The aim is to find the biaxial strain in the (001) plane at which BaHf2PbO6 (P4/mmm) has a density of 10.030 g/cm³ (tolerance 0.020 g/cm³). Calculations were run with LDA in VASP. The available settings are limited to -3, -2, -1 and 0 %.

At 0 %, the starting point, the result is 9.599 g/cm³. It is known that stretching a crystal usually lowers its density. As the value at this point was too low, -2 % was chosen next and returned 9.890 g/cm³.

From a linear estimate the target should lie at roughly -3.0 %. The run is made at -3 %, the closest available setting, and returns 10.037 g/cm³. The value is accepted, being within the tolerance, and the search ends.

Below is a complete list of the runs described in this section, in chronological order.

```
strain (%),density (g/cm³)
0,9.599
-2,9.890
-3,10.037
```